## Locating a target minimum direct gap among crystals that contain zinc

To find a crystal among 9 crystals that contain zinc whose minimum direct gap is 3.0 eV, within 0.1 eV, we run PBE0@PBE calculations in GPAW for one candidate at a time. All structures were first relaxed with LDA and then used as they were. For each candidate, the mean atomic mass is known in advance, as listed here.

```
candidate      structure  mean atomic mass (u)
Mg3ZnO4             P3m1                  25.3
ZnO          zinc blende                  40.7
Zn2SeS               R3m                  60.4
Zn3CdSe3S            R3m                  72.2
MgZn2S3               Cc                  41.9
Zn5CdHg2S8            Pm                  68.6
ZnCd2Te2Se          Imm2                 104.1
Zn5CdHg2Se8           Pm                  92.0
ZnO             P4_2/mnm                  40.7
```

For crystals that contain zinc, a higher mean atomic mass mostly goes with a smaller minimum direct gap, as earlier results show. We use this to choose among the candidates.

1. A first calculation for ZnO (P4_2/mnm) yields a minimum direct gap of 3.4 eV.
2. Since the result is too high, we move to Zn2SeS, whose mean atomic mass of 60.4 u is higher. Its result is 3.5 eV.
3. Contrary to the rule of thumb, Zn2SeS takes us further from the target. The mean atomic mass alone does not decide the outcome. Since the result is too high, we move to Zn3CdSe3S, whose mean atomic mass of 72.2 u is higher. Its result is 3.0 eV.

That settles the search: this crystal is the one that was looked for.